Which of 8 crystals of four elements has a density of states near the Fermi level of 0.289 states/eV per atom, within 0.020 states/eV per atom? We calculate the density of states near the Fermi level one candidate at a time with PBE+rVV10L in VASP 6.6.1. Before these calculations, the structures had been relaxed with PBE+D3(BJ).

Each candidate's mean atomic mass, already known, appears in the table below.

\begin{tabular}{lrr}
\hline
candidate & structure & mean atomic mass (u) \\
\hline
VSnSeS3 & P3m1 & 57.5 \\
TaWSeS3 & P3m1 & 90.0 \\
ReMoTe2S2 & P-6m2 & 100.2 \\
TaSbAs2I2 & P-6m2 & 117.7 \\
ReMoTe2S2 & Cm & 100.2 \\
SbAs2PI2 & P-6m2 & 92.7 \\
In3SbTe3Se3 & Pm & 108.6 \\
BiSbAs2I2 & P-6m2 & 122.4 \\
\hline
\end{tabular}

Since earlier results for crystals of four elements show a higher mean atomic mass mostly accompanying a higher density of states near the Fermi level, the search among them relied on this tendency.

The first candidate is ReMoTe2S2 (Cm), whose density of states near the Fermi level comes out as 0.438 states/eV per atom. To bring the result down, we choose a crystal with a lower mean atomic mass, TaWSeS3 at 90.0 u, which gives 0.407 states/eV per atom. With the result too high, the search moves to VSnSeS3, whose mean atomic mass of 57.5 u is lower, and obtains 0.263 states/eV per atom. After three runs, no untried candidate remains with a mean atomic mass between 57.5 u and 90.0 u, which is the interval where the results and the guiding rule place the wanted crystal. Of the crystals computed, VSnSeS3 came closest, with 0.263 states/eV per atom.